To identify a crystal with a net spin moment per atom of 1.102 μB (tolerance 0.040 μB) among 13 crystals that contain ruthenium, LDA calculations were run in Quantum ESPRESSO for one candidate at a time. All crystal structures had been relaxed with PBE before these calculations.

Earlier calculations had given the density of states near the Fermi level of every candidate. These values are collected in the following table.

```
candidate	DOS within 0.2 eV of the Fermi level (states/eV per atom)
Sr2NbRuO6 (P4/mmm)	0.41
CoRu (C2/m)	1.31
BaRu2PbO6 (I-42m)	0.72
SrRuO3 (I4/mcm)	0.67
Tl3RuF6 (Fm-3m)	0.75
BaRu2PbO6 (Imm2)	0.68
CaRuO3 (I4/mcm)	0.77
Sr2NbRuO6 (I4/m)	0.41
Ba2NbRuO6 (P4/mmm)	0.35
RuWCN (Pmm2)	0.79
CoRu3Si4 (Pm)	0.66
MnCoPtRu (P4mm)	1.25
Fe5Pt2Ru (Cmmm)	1.46
```

Candidates were selected using the trend found earlier for crystals that contain ruthenium: a higher density of states near the Fermi level mostly came with a larger net spin moment per atom.

The first candidate was Fe5Pt2Ru, for which the net spin moment per atom came out as 1.569 μB.

The value was above the target. A crystal with a lower density of states near the Fermi level, MnCoPtRu at 1.25 states/eV per atom, was calculated next and yielded 1.112 μB.

This matched the target of 1.102 μB within the tolerance, so this crystal was the one being looked for.